## Matching a target Grüneisen parameter within a set of crystals of four elements

The task: find, among 10 crystals of four elements, one with a Grüneisen parameter of 2.19, to within 0.05. Each candidate is calculated separately with PET-OMAD-S in UPET 0.3.1. We already know the formation energy of every candidate from earlier calculations. Here they are.

```
candidate          formation energy (eV/atom)
LiMgPdSn (F-43m)                       -0.618
AlGa2AsP2 (I-4m2)                      -0.421
AlGaCdS4 (I-4)                         -0.840
Al2GaAsN2 (I-4m2)                      -0.586
AlGaInAs3 (Imm2)                       -0.298
TiTaNbC3 (I4mm)                        -0.797
ZrTaCN (P4/mmm)                        -1.270
YScGaN3 (P3m1)                         -1.309
Al3GaAs3P (R3m)                        -0.418
TiTaCN (P4/mmm)                        -1.282
```

For crystals of four elements, a higher formation energy mostly means a smaller Grüneisen parameter. We use this to choose the next candidate. For AlGaInAs3, the first candidate, the Grüneisen parameter is 0.49. The result is below the target. Next: a crystal with a lower formation energy, namely YScGaN3 (-1.309 eV/atom). Result: 2.16. This meets the target. YScGaN3 gives 2.16. The search took two runs.